### Screening crystals of space group P-3m1 for a target net spin moment per atom

This page tracks a search through 12 crystals of space group P-3m1 for a net spin moment per atom of 0.8 μB within 0.1 μB, with each candidate calculated separately in VASP at the rev-vdW-DF2 level. Earlier calculations already give the density of states near the Fermi level of each candidate, as listed in the table below.

| candidate | DOS within 0.2 eV of the Fermi level (states/eV per atom) |
|---|---|
| FeBr2 | 0.94 |
| VPtSe4 | 0.45 |
| NbVSe2S2 | 0.60 |
| FeI2 | 1.11 |
| Co3Ni2Cu | 1.09 |
| FeCl2 | 0.81 |
| VPt2Se6 | 0.41 |
| Mn2Sb2Te5 | 0.28 |
| TiPtTe2Se2 | 0.59 |
| Cr2Ge2O5 | 0.52 |
| Fe2Ge2O5 | 0.63 |
| V2Ge2Te5 | 0.85 |

Among crystals of space group P-3m1, a higher density of states near the Fermi level has mostly gone together with a larger net spin moment per atom in earlier results. We use this to choose the next candidate. The first candidate is Co3Ni2Cu, and its net spin moment per atom comes out as 1.0 μB. The target lies below this value. The next crystal should have a lower density of states near the Fermi level, and FeBr2, at 0.94 states/eV per atom, is chosen. Its result is 1.3 μB. The result for FeBr2 moved away from the target, against the rule of thumb, so the density of states near the Fermi level is clearly not all that counts. The search continues. Because the result is too high, we choose Fe2Ge2O5 next, whose density of states near the Fermi level of 0.63 states/eV per atom is lower. Its value is 0.8 μB. This crystal meets the tolerance, and the search closes after three runs.